Using the unnamed code with r2SCAN, runs for SrCaO4 (I422) at different values of strain along [001] under uniaxial stress are made until the band gap comes within 0.01 eV of 3.23 eV. Of all possible settings, only -1.5, 0, +1.5 and +3 % can be used in a run.

The search starts at 0 %, which gives 3.27 eV. Above target so far. To find out which way to go, the next run is at +1.5 % and gives 3.23 eV. This meets the tolerance. Search finished.